Question: at which biaxial strain in the (11-20) plane does the band gap of MgZnSn2O6 (R3) reach 1.770 eV, within 0.007 eV? We answer it with calculations using PBE in VASP 6.6.1. The available settings are 0, +1, +2 and +3 %. There are no runs at any other setting.

At 0 %, the result is 1.819 eV. Too high at an extreme setting means the search can only move one way. The next run uses +1 % and returns 1.775 eV. That meets the target of 1.770 eV within the tolerance, which ends the search.